# The pressure that gives TiCoAs (half-Heusler) a chosen density

The question here is at which pressure the density of TiCoAs (half-Heusler) reaches 6.936 g/cm³, within 0.020 g/cm³. It is answered with PBE calculations in Quantum ESPRESSO 7.5. For this question the available runs cover 0, 2.5, 5 and 10 GPa only.

The opening run is made at 0 GPa and comes out at 6.834 g/cm³.

So far the result is too low. It is known that pressure raises the density, so 2.5 GPa is the natural next step, and it gives 6.932 g/cm³.

The result lies within the allowed deviation from the target, so the search ends after two runs.